I ask at which biaxial strain in the (0001) plane the density of InCu3O2 (R-3m) reaches 6.03 g/cm³, within 0.01 g/cm³, and answer this with PBEsol calculations in the unnamed plane-wave code. Only the settings 0, +1.2, +2.4 and +3.6 % could be computed, so the answer has to be chosen from among them.

A first calculation at 0 % results in 6.07 g/cm³. At this point my result was too high. It is known that stretching a crystal usually lowers its density, so the next setting I chose was +2.4 %, and it yielded 5.97 g/cm³. A linear estimate from the last two points gives about +1.0 %. I therefore run at +1.2 %, the nearest available setting, and get 6.01 g/cm³. I end this search without a suitable setting. The target of 6.03 g/cm³ falls between the results of the neighbouring settings 0 % and +1.2 %, and both lie outside the tolerance. The better of them is +1.2 %, giving 6.01 g/cm³. A straight-line estimate between them puts the target near +0.8 %.